## Adjusting strain along [100] under uniaxial stress to bring InBr (Cmcm) to a target band gap

I want the strain along [100] under uniaxial stress at which InBr (Cmcm) has a band gap of 1.79 eV, to within 0.01 eV. The runs are G0W0@PBE calculations in VASP 6.6.1. Before these calculations I had relaxed all crystal structures with rev-vdW-DF2. My calculations are restricted to -2, -1, 0, +1 and +2 %, so the answer has to come from those runs.

I start at 0 %, which gives 1.89 eV. Too high, and the direction is unknown after one run. Second run at -2 %: 1.99 eV. A straight line through the last two runs reaches the target at about +2.0 %. The nearest available setting is +2 %, which gives 1.79 eV. This is close enough to 1.79 eV, and the search ends.